**ZnCd4Se2S3 (Imm2): solving for the share of Cd replaced by Mg at a wanted band gap**

Calculations with HSE06@PBE in GPAW were used to find the share of Cd replaced by Mg at which the band gap of ZnCd4Se2S3 (Imm2) is 1.524 eV, within 0.090 eV. Before these calculations, all crystal structures were relaxed with r2SCAN. The setting can only take the values 0, 37.5, 50, 87.5 and 100 %.

A first run at 37.5 % yields 2.170 eV. Too high. With a single point the direction is unknown, so a second run at 50 %: 2.428 eV. From a linear estimate the target lies at about 6 %, so next is 0 %, the closest available. It gives 1.568 eV. That is within the tolerance of the target, so the search stops here after three runs.

All runs described above, in the order they were made:

| share replaced (%) | band gap (eV) |
|---|---|
| 37.5 | 2.170 |
| 50 | 2.428 |
| 0 | 1.568 |